### Looking among crystals that contain beryllium for one with the wanted volume per atom

Which of these 14 crystals that contain beryllium has a volume per atom of 21.2 Å³, within 0.7 Å³? To find out, I calculate the volume per atom for one candidate at a time with PBE in VASP 6.6.1. The mean atomic mass of each candidate is already known and is listed below.

| candidate | structure | mean atomic mass (u) |
|---|---|---|
| MgBe2F4 | Cmme | 17 |
| ZnBe2Te2Se | P6/mmm | 70 |
| BeTlMo | P4/nmm | 103 |
| BeAl6 | Pm-3m | 24 |
| Mg3BeTe4 | P-43m | 74 |
| Be3CdSe4 | Pmn2_1 | 57 |
| NaBe | Fd-3m | 16 |
| MgZnBeCdTe4 | P1 | 90 |
| Be2As | R-3m | 31 |
| LaBe | CsCl type | 74 |
| Mg2BeS3 | P-4m2 | 26 |
| BeS4 | P6/mmm | 27 |
| Be3Te2Se | Imm2 | 60 |
| K2BePd2 | I4/mmm | 60 |

Among crystals that contain beryllium, a higher mean atomic mass has mostly gone with a larger volume per atom in earlier results. That helped decide which candidate to try. The first candidate was ZnBe2Te2Se, with a volume per atom of 23.5 Å³. That is too high, so the next candidate has a lower mean atomic mass: Be3CdSe4, with 57 u. It gave 20.0 Å³. That is too low, so the next candidate has a higher mean atomic mass: Be3Te2Se, with 60 u. It gave 20.8 Å³. That matches the target of 21.2 Å³ within the tolerance, so this is the crystal I was looking for. It took three runs to find it.